The task is to find, among 11 crystals that contain manganese, the one with a net spin moment per atom of 0.59 μB within 0.06 μB. Calculations with PBEsol in GPAW 26.7.0 treat the candidates one by one. Earlier calculations provide the density of states near the Fermi level of every candidate. The table shows these values.

```
candidate   structure  DOS within 0.2 eV of the Fermi level (states/eV per atom)
NbMnC           I-4m2                                                        0.7
MnCoNiPd         P4mm                                                        1.0
MnFe3NiPt          Pm                                                        1.3
MnInNiIr        F-43m                                                        0.6
MnCoNi3Pt3       P4mm                                                        1.2
Mn5Co4Ni       P4/mmm                                                        0.9
La2TiMnS6       Fm-3m                                                        0.5
MnFePb2O6      P4/mmm                                                        0.4
VMnAsP           P3m1                                                        0.7
MnCo4Ni3        P-4m2                                                        1.0
MnFe6Ni        P4/mmm                                                        1.3
```

For crystals that contain manganese, earlier results link a higher density of states near the Fermi level to a larger net spin moment per atom in most cases. The choice of the next candidate follows this trend. MnInNiIr comes first and gives 1.10 μB. The result exceeds the target. The search moves to a lower density of states near the Fermi level and takes MnFePb2O6 (0.4 states/eV per atom), which gives 0.63 μB. The search ends here, after two runs, with this crystal as the answer.